The question is at which share of Ga replaced by Al the density of GaIr (CsCl type) reaches 15.8 g/cm³, within 0.1 g/cm³. I answer it with PBEsol calculations in VASP 6.6.1. I can run the calculations at 0, 25, 50, 75 and 100 % and at no other settings.

At 50 %, the first run comes out at 14.7 g/cm³. That falls short of the target, but one run alone does not show which way to go. At 0 % I get 15.8 g/cm³. That result is close enough to 15.8 g/cm³, and the search ends after two runs.